**Determination of the share of Se replaced by Te at which GeSn2Se6 (single layer) attains a prescribed density of states near the Fermi level**

The aim is to find the share of Se replaced by Te that brings the density of states near the Fermi level of GeSn2Se6 (single layer) to 0.36 states/eV per atom, within 0.01 states/eV per atom. This is done by a sequence of calculations with r2SCAN in GPAW. The settings open to calculation are restricted to 16.7, 66.7, 83.3 and 100 %.

The search is begun at 16.7 %, where 0.19 states/eV per atom is obtained.

A value that is too low was obtained in the first run, which used the end point of the range of settings. The remaining settings all lie on one side of it, and 83.3 % is taken next. It gives 0.43 states/eV per atom.

A straight line drawn through the last two points meets the target at about 64 %. The next run is carried out at the nearest available setting, 66.7 %, with the result 0.36 states/eV per atom.

This value lies within the tolerance of the target, so the search is concluded after three runs.